The question is at which biaxial strain in the (001) plane the density of FeNiB (Ima2) reaches 7.68 g/cm³, within 0.01 g/cm³. We answer it with PET-OMat-S calculations in UPET 0.3.1. In this protocol, the allowed settings are fixed to 0, +1.2, +2.4 and +3.6 %. Intermediate settings cannot be run.

Run 1 is made at 0 %. Result: 7.78 g/cm³. Known from physics: stretching a crystal usually lowers its density. With the current value too high, the search moves to +2.4 % and obtains 7.59 g/cm³. Drawing a straight line through the last two results, we expect the target near +1.3 %. The closest setting we can use is +1.2 %. It gives 7.69 g/cm³. The target is reached within the tolerance after three runs, and the search is complete.

For reference, all runs are collected in the following table in the order they were carried out.

```
strain (%)	density (g/cm³)
0	7.78
2.4	7.59
1.2	7.69
```